To find the strain along [010] under uniaxial stress at which the uniaxial stress of WMo3N4 (C2/m) is -7.7 GPa, within 2.0 GPa, I ran a series of calculations with PBEsol in VASP. I should add that I can only run the calculations at -3, -1.5, +1.5 and +3 % and at nothing in between.

I started at +3 % and got 14.6 GPa. Since the value was too high and more stretching needs more tensile stress, the sensible next step was -1.5 %. It gave -8.2 GPa. Since this lies within the tolerance, the search was complete after two runs.